**Which share of Sr replaced by Ba gives NaSrP (P-62m) the wanted lattice parameter c**

I looked for the share of Sr replaced by Ba at which the lattice parameter c of NaSrP (P-62m) comes to 4.56 Å, within 0.01 Å, using PBEsol in VASP. The setup allows runs at 0, 33.3, 66.7 and 100 % and at no other settings.

The first setting is 66.7 %. The result is 4.58 Å. Too high. One point does not tell which way to move, so the next run is at 0 % and gives 4.45 Å. With the target between the results at 0 % and 66.7 %, the next setting is 33.3 %, giving 4.51 Å. Between the neighbouring settings 33.3 % and 66.7 %, the result crosses 4.56 Å, but neither one is within the tolerance. So no available setting meets the target. The closest result is 4.58 Å, from 66.7 %. Linear interpolation puts 4.56 Å at about 57 %.